To find the strain along [010] under uniaxial stress that brings the band gap of SiGeN2O (Cm) to 4.550 eV within 0.020 eV, runs with HSE06@PBE in GPAW 26.7.0 are made at several settings. Before these calculations, the structures were relaxed with another method, PBE. Runs could be performed at -3, -1.5, 0, +1.5 and +3 % and at no other settings.

At 0 %, the first run yields 4.792 eV. The value exceeds the target, and with only one run the direction is unknown. A second run at +1.5 % gives 4.683 eV. A straight line through the last two runs reaches the target at about +3.3 %. The nearest available setting is +3 %, which gives 4.555 eV. The result falls within the tolerance, which concluded the search.